For Si3Ge7 (R3m), we look for the biaxial strain in the (0001) plane that gives an in-plane stress of 2.839 GPa, accepting a deviation of 0.600 GPa. The runs are done with LAMMPS at the Tersoff level. In this protocol, the allowed settings are fixed to -3, -1.5, +1.5 and +3 %. Intermediate settings cannot be run.

The starting point is -1.5 %, with a result of -3.033 GPa. Known from physics: more stretching needs more tensile stress. With the current value too low, the search moves to +3 % and obtains 5.251 GPa. Drawing a straight line through the last two results, we expect the target near +1.7 %. The closest setting we can use is +1.5 %. It gives 2.785 GPa. The target is reached within the tolerance after three runs, and the search is complete.